Among 10 crystals of space group Imm2 that contain phosphorus, one with a maximum zone-centre phonon frequency without LO shift of 289.2 cm⁻¹, within 7.0 cm⁻¹, was sought. Candidates were calculated one after another with MACE-MPA-0 in MACE 0.3.16. The mean atomic mass of each candidate was already known and is listed below.

<table>
<tr><th>candidate</th><th>mean atomic mass (u)</th></tr>
<tr><td>Al4InAs2P3</td><td>46.6</td></tr>
<tr><td>Nb2AsP</td><td>72.9</td></tr>
<tr><td>TaNbAsP</td><td>94.9</td></tr>
<tr><td>B3PN2</td><td>15.2</td></tr>
<tr><td>Ga7AsP6</td><td>53.5</td></tr>
<tr><td>InB2P3</td><td>38.2</td></tr>
<tr><td>VMoP2</td><td>52.2</td></tr>
<tr><td>In5As4P</td><td>90.5</td></tr>
<tr><td>AlGa4As4P</td><td>63.7</td></tr>
<tr><td>Al2GaAsP2</td><td>43.4</td></tr>
</table>

For crystals of space group Imm2 that contain phosphorus, earlier results indicated that the maximum zone-centre phonon frequency without LO shift was mostly lower when the mean atomic mass was higher. Candidates were picked on that basis. First, Al2GaAsP2 was calculated. Its maximum zone-centre phonon frequency without LO shift came out as 415.4 cm⁻¹. Above target, so the search moved to a higher mean atomic mass: Nb2AsP (72.9 u) gave 290.2 cm⁻¹. This was the crystal sought, and the search for 289.2 cm⁻¹ ended after two runs.